**How the biaxial strain in the (001) plane controls the density of Zn4SiGeSn2N8 (P1)**

Our question concerns Zn4SiGeSn2N8 (P1): what biaxial strain in the (001) plane brings its density to 5.918 g/cm³, give or take 0.010 g/cm³? To find out, we run PBE calculations in VASP. The set of possible settings is fixed: runs can be made at -3, -2, -1 and 0 %, but not at any other value.

At -3 %, where we start, the calculation gives 6.138 g/cm³. Our current result is too high, and we know that stretching a crystal usually lowers its density. This tells us which side of the range to search, and the next run, with -1 %, gives 5.995 g/cm³. Fitting a straight line through the last two runs, we expect the target at about +0.1 %, so the next run is at 0 %, the nearest possible setting. It gives 5.920 g/cm³. This result is within the tolerance, which completes the search.